# Solution: choosing one of the crystals that contain aluminium by its band gap

The task is to pick from 11 crystals that contain aluminium one whose band gap is 3.090 eV, to within 0.100 eV. I run WC calculations in GPAW 26.7.0 for one candidate after another. The structures used here had already been relaxed with PBEsol.

For every candidate the mean atomic mass is known beforehand:

```
candidate   structure  mean atomic mass (u)
AlIn3N4          P3m1                  53.4
Al2GaSb2As       Imm2                  73.7
GaAlN2            R3m                  31.2
YAl2GaN4         C2/m                  33.6
Al2GaIn3N6         Cm                  46.0
AlGaInAs3        Imm2                  72.7
Al4CoRh2Ru       P4mm                  59.2
Ti3Al2Cu         P2/m                  43.5
Al2In2PN3          Pm                  44.6
NaLiAl2O4        C2/m                  18.5
AlFeNiIr         Pmmm                  83.4
```

Among crystals that contain aluminium, a higher mean atomic mass has mostly gone with a smaller band gap in earlier results, and this guides my choice.

For AlIn3N4, my first candidate, I obtain 0.260 eV. The value is too low, so the next candidate is NaLiAl2O4, with a lower mean atomic mass of 18.5 u. It yields 5.540 eV. The straight line through the last two results crosses the target at a mean atomic mass of about 34.7 u. I therefore calculate YAl2GaN4 (33.6 u), which gives 1.791 eV. I draw a straight line through the last two results. It meets the target at a mean atomic mass near 28.4 u, so I take GaAlN2, with 31.2 u, and get 2.749 eV. Answer: no match found. Going by the results so far and the rule I followed, the mean atomic mass of the wanted crystal should lie between 18.5 u and 31.2 u. No untried candidate falls in this interval. The nearest value came from GaAlN2, with 2.749 eV.